I search 11 crystals that contain tantalum for a mean nearest-neighbour distance of 2.5756 Å, allowing 0.0200 Å. One candidate at a time, I compute the mean nearest-neighbour distance with PET-OMAD-S in UPET 0.3.1.

I use the known mean atomic mass of the candidates, given in the following table.

| candidate | structure | mean atomic mass (u) |
|---|---|---|
| HfTaWN3 | P3m1 | 97.6 |
| TaAs | rock salt | 127.9 |
| Ta2ZnMo | Heusler | 130.8 |
| Ta2PN2Cl | Pc | 76.1 |
| K2TaPO6 | Fm-3m | 38.6 |
| Ta4Ge3C | Pm | 119.2 |
| Ti3Ta3Si2B | P-62m | 83.7 |
| ZrTaSi2 | Pmc2_1 | 82.1 |
| Ta3WSi2 | Fmm2 | 130.5 |
| TaNb2Ru3 | P4/mmm | 111.7 |
| Ta3Nb3C4N2 | Pm | 74.8 |

I choose using a trend from earlier results for crystals that contain tantalum: where the mean atomic mass is higher, the mean nearest-neighbour distance is mostly larger as well.

I start with Ta4Ge3C, whose mean nearest-neighbour distance comes out as 2.3372 Å. The value is too low, so the next candidate is Ta3WSi2, with a higher mean atomic mass of 130.5 u. It yields 2.5668 Å. That matches the target of 2.5756 Å within the tolerance, so I stop here.